Task: find the biaxial strain in the (0001) plane at which the in-plane stress of GeTe (R3m) reached -1.2 GPa, within 0.2 GPa. Calculations were run with PBEsol in VASP. We could run the calculations at -1.6, -0.8, +0.8 and +1.6 %, and at no other settings.

Run 1 was made at +0.8 % and gave 0.8 GPa. The value so far was too high. Since more stretching needs more tensile stress, the next run used -1.6 %, on the side this pointed to, and gave -1.7 GPa.

A straight line through the last two runs reached the target at about -1.12 %. The nearest available setting was -0.8 %, which gave -0.8 GPa. No setting met the target of -1.2 GPa. The neighbouring settings -1.6 % and -0.8 % bracketed it, but neither result was within the tolerance. The closest was -0.8 %, with -0.8 GPa. A straight line between the two results reached the target at about -1.16 %.